The question is which pressure brings the minimum optical phonon frequency of SrCl2 (fluorite) to 144 cm⁻¹, within 1 cm⁻¹. It is answered with PET-OMAD-S in UPET 0.3.1. Values are available at 0, 0.5, 1 and 1.5 GPa. Other settings have no entries.

Run 1 is at 1 GPa. The result is 149 cm⁻¹. This is above the target, and the direction is not yet known. The next run is at 0.5 GPa and gives 144 cm⁻¹. The target is met within the tolerance. The search ends after two runs.